At which biaxial strain in the (110) plane does the band gap of KMgSb (P4/nmm) come to 1.303 eV? We accept results within 0.007 eV. The calculations use PBE in FLEUR. The relaxation of the structures was done beforehand, with LDA. Only the following settings are possible for the runs: -4.5, -3, -1.5 and 0 %.

We start at 0 %. The result is 1.342 eV. The search started at one end of the range, and the result was too high. That leaves only the settings on one side. I chose -1.5 % for the next run. The result was 1.298 eV. This is within the tolerance of the target, so the search ends. Between the runs, interpolation gives about -1.33 % for exactly 1.303 eV.